The search covers 10 crystals of space group P6/mmm that contain cobalt and seeks an elastic constant C11 of 183 GPa, within 8 GPa. Each step is one PET-OMat-S calculation in UPET 0.3.1.

Earlier calculations give the formation energy of each candidate:

| candidate | formation energy (eV/atom) |
|---|---|
| TiCo6Si6 | −0.5659 |
| Co6MoSi6 | −0.4613 |
| ZrCo6Si6 | −0.5984 |
| CaZrCo10 | −0.0069 |
| CaTiCo10 | 0.0656 |
| ThCo2 | −0.2307 |
| GdCo3Ni2 | −0.1553 |
| EuCo3Ag2 | 0.1708 |
| MgGa6Co6 | −0.2013 |
| CaLi9Co2 | 0.2204 |

Earlier results for crystals of space group P6/mmm that contain cobalt show that those with a higher formation energy mostly have a lower elastic constant C11. This guides the choice. The search starts with CaLi9Co2, which gives 40 GPa. To raise the result, the next crystal has a lower formation energy: MgGa6Co6, −0.2013 eV/atom, giving 179 GPa. This matches the target of 183 GPa, so this crystal is the one sought. The search ends after two runs.